Search over pressure for a given lattice parameter c of WSe2 (P6_3/mmc)

This part of the data set records a search for the pressure that brings the lattice parameter c of WSe2 (P6_3/mmc) to 12.67 Å, to within 0.04 Å, using calculations with rev-vdW-DF2 in VASP. Runs can be carried out at 0, 2, 4 and 6 GPa and at no other settings.

A first calculation at 4 GPa returns 12.53 Å. The value so far was too low, and since pressure usually shortens the lattice parameters, the search moved to 0 GPa, which gave 13.09 Å. With the target enclosed by the runs at 0 GPa and 4 GPa, the search continues at 2 GPa, a setting between them, where the result is 12.75 Å. No setting met the tolerance. 2 GPa and 4 GPa are neighbouring settings whose results lie on either side of the target of 12.67 Å, but neither comes close enough. The closer of the two is 2 GPa, with 12.75 Å, and a straight line between the two results reaches the target at about 2.7 GPa.